**Search among crystals that contain bromine for a crystal with a set density**

Among 9 crystals that contain bromine, a crystal with a density of 3.8 g/cm³, within 0.1 g/cm³, is sought. Candidates are calculated one after the other with r2SCAN in the unnamed code.

The following table gives the mean atomic mass, already known, for each candidate.

| candidate | mean atomic mass (u) |
|---|---|
| BaBr (rock salt) | 109 |
| HBr (Cmc2_1) | 40 |
| BeBr2 (Fm-3m) | 56 |
| HBr (I4/mmm) | 40 |
| K2Br (antifluorite) | 53 |
| BiTeBr (P3m1) | 139 |
| MnBr3 (ReO3 type) | 74 |
| BeBr2 (P4_2/mnm) | 56 |
| K3SBr (Pm-3m) | 46 |

In choosing candidates, use is made of earlier results for crystals that contain bromine, in which a higher density was mostly found where the mean atomic mass was higher.

A first calculation was made for K2Br, giving 1.9 g/cm³.

The value is too low. The search moves to a higher mean atomic mass. For BaBr, with 109 u, the result is 5.1 g/cm³.

That is too high, so the next candidate should have a lower mean atomic mass: MnBr3, with a mean atomic mass of 74 u. It gives 3.7 g/cm³.

This crystal is therefore taken to be the one sought, and the search is concluded after three runs.